## GaAlN2 (P-4m2): reaching a target minimum optical phonon frequency by varying the biaxial strain in the (001) plane

For GaAlN2 (P-4m2), the task is to find the biaxial strain in the (001) plane at which the minimum optical phonon frequency comes to 261.23 cm⁻¹, give or take 0.60 cm⁻¹. The runs were done with PET-MAD-S 1.6+D3(BJ) in UPET 0.3.1. Keep in mind that we can only run the calculations at -2, -1, 0, +1 and +2 %, so the answer has to be one of those settings.

A first run at +2 % gives 269.41 cm⁻¹. Starting at an extreme setting has a useful consequence here: the value was too high, so every remaining candidate lies on the same side. The next run used +1 % and returned 266.77 cm⁻¹. If the value changed linearly, the target would be reached near -1.1 %. So the next run is at -1 %, the nearest setting available, giving 261.13 cm⁻¹. That is within the tolerance, so the search stops here.